Aim: find the biaxial strain in the (001) plane at which the mean nearest-neighbour distance of Zn2SiGeN4 (P2_1) reaches 1.8373 Å, within 0.0004 Å. Calculations with PET-MAD-S 1.6 in UPET answer this. The available settings are -0.5, 0, +0.5 and +1 %. No other setting can be run.

First run at 0 %. Result: 1.8402 Å.

The value so far is too high. Since stretching a crystal usually moves its atoms apart, the next setting is −0.5 %. It gives 1.8374 Å.

This lies within the tolerance. The search is complete after two runs.